Finding the thickness of a film with (100) faces that gives Sc3In2N5 (C2/m) a chosen mean nearest-neighbour distance

Which thickness of a film with (100) faces gives Sc3In2N5 (C2/m) a mean nearest-neighbour distance of 2.155 Å, within 0.005 Å? We answer this with PBEsol calculations in Quantum ESPRESSO. Runs are available at 4.7, 9.3, 14 and 18.6 Å and at no other setting, so the answer must be one of these.

The first run, at 9.3 Å, gives 2.088 Å. The value lies below the target. A single run gives no direction, so we add a second run at 14 Å, which gives 2.136 Å. The direction is right and the step too short, so we continue to 18.6 Å and obtain 2.158 Å. This is within the tolerance, so the search stops here.